We want to find the strain along [1-100] under uniaxial stress at which ZnSnO3 (R3c) has a band gap of 1.86 eV, to within 0.01 eV, using SCAN+rVV10 calculations in VASP. All structures were first relaxed with HSE06 and then used as they were. Calculations are available only at the following settings: 0, +1.2, +2.4 and +3.6 %.

We begin at 0 % and obtain 1.91 eV.
Starting at the limit of the range, the first run gave too high a value. The remaining settings all lie on one side of it. Of these, +1.2 % comes next. Its run gives 1.86 eV.
This is within the tolerance, so the search ends here after two runs.